**Search among crystals of space group Pm that contain platinum for a target shear modulus**

We look for a crystal among 11 crystals of space group Pm that contain platinum with a shear modulus of 41 GPa, to within 1 GPa. Each run covers one candidate, with EAM in LAMMPS 22 Jul 2025. The table lists the mean nearest-neighbour distance of each candidate as obtained in earlier calculations.

```
candidate	mean nearest-neighbour distance (Å)
Co3Ni3Pt2	2.5077
NiCu8Ag6Pt	2.6078
Fe2Ni4PdPt	2.5080
Fe2Ni8PdPt	2.4709
Co10NiPt5	2.5131
Co2Ni8PdPt	2.4726
Fe3CoNi6Pt2	2.4923
Ag5Pt3	2.7303
Fe9CoPdPt	2.4597
Fe5Ni4Pt3	2.5266
Co2Pd5Pt	2.6393
```

For crystals of space group Pm that contain platinum, earlier results link a larger mean nearest-neighbour distance mostly to a lower shear modulus. The next candidate is chosen accordingly.

Run 1, Co2Pd5Pt: 63 GPa. Since the value is too high, we pick Ag5Pt3, whose mean nearest-neighbour distance is larger at 2.7303 Å. The result is 41 GPa. This crystal fits the target within tolerance, so the search stops here.